## Locating a required formation energy among crystals of the Cu3Au type

This experiment searches 10 crystals of the Cu3Au type for a formation energy of -0.343 eV/atom, with a tolerance of 0.020 eV/atom. The formation energy of each candidate is obtained separately with revPBE in SIESTA.

The table below lists the mean nearest-neighbour distance of each candidate, taken from earlier calculations.

| candidate | mean nearest-neighbour distance (Å) |
|---|---|
| LaPb3 | 3.58 |
| CaPb3 | 3.57 |
| CaBi3 | 3.59 |
| CaSn3 | 3.43 |
| CaTl3 | 3.53 |
| Pd3Ir | 2.78 |
| Al3In | 3.01 |
| Sr3Ca | 4.10 |
| LuMg3 | 3.28 |
| PdIr3 | 2.75 |

The choice is guided by earlier results for crystals of the Cu3Au type: in most of them, a larger mean nearest-neighbour distance is accompanied by a lower formation energy.

The search starts with LaPb3, which gives -0.408 eV/atom. Below target. Next: CaSn3, smaller mean nearest-neighbour distance (3.43 Å). Result: -0.356 eV/atom. This crystal is therefore the one sought, and no further candidates are examined.